### Crystals of four elements and their elastic constants C11: finding a match

Let's find which of 9 crystals of four elements reaches an elastic constant C11 of 193.7 GPa, within 7.0 GPa. The elastic constant C11 of each candidate comes from PBEsol in GPAW, one at a time.

Each candidate's mean nearest-neighbour distance is already known from earlier calculations, and the table shows them.

```json
[
  {"candidate": "CdSnPbTe3", "structure": "P3m1", "mean nearest-neighbour distance (Å)": 3.081},
  {"candidate": "K2GaInSe4", "structure": "I-42m", "mean nearest-neighbour distance (Å)": 2.699},
  {"candidate": "LuCoCuP2", "structure": "I-4m2", "mean nearest-neighbour distance (Å)": 2.386},
  {"candidate": "BaSrZnAs2", "structure": "P3m1", "mean nearest-neighbour distance (Å)": 2.861},
  {"candidate": "Y2CuAgO4", "structure": "P-6m2", "mean nearest-neighbour distance (Å)": 2.009},
  {"candidate": "Ba2CaMoO6", "structure": "Fm-3m", "mean nearest-neighbour distance (Å)": 2.159},
  {"candidate": "Ag2PbAsI", "structure": "P3m1", "mean nearest-neighbour distance (Å)": 2.718},
  {"candidate": "TiAlCuPt", "structure": "F-43m", "mean nearest-neighbour distance (Å)": 2.640},
  {"candidate": "ZnHg2Te2S", "structure": "P3m1", "mean nearest-neighbour distance (Å)": 2.571}
]
```

We can lean on what is known for crystals of four elements. There, those with a larger mean nearest-neighbour distance have mostly shown a lower elastic constant C11, and this guides the choice.

For the first run we take K2GaInSe4 and get 42.3 GPa. The result is below the target, so we pick a crystal with a smaller mean nearest-neighbour distance, namely Ba2CaMoO6 at 2.159 Å, and get 241.3 GPa. If we draw a straight line through the last two points, the target sits at a mean nearest-neighbour distance near 2.288 Å. The closest remaining candidate is LuCoCuP2, at 2.386 Å, which gives 262.1 GPa. Against what the rule of thumb suggests, LuCoCuP2 takes us further from the target, which shows the mean nearest-neighbour distance isn't the whole story. Since that's too high, we look for a larger mean nearest-neighbour distance. For TiAlCuPt the mean nearest-neighbour distance is 2.640 Å, and the result is 195.6 GPa. This result falls within the tolerance, which makes this crystal the one being looked for.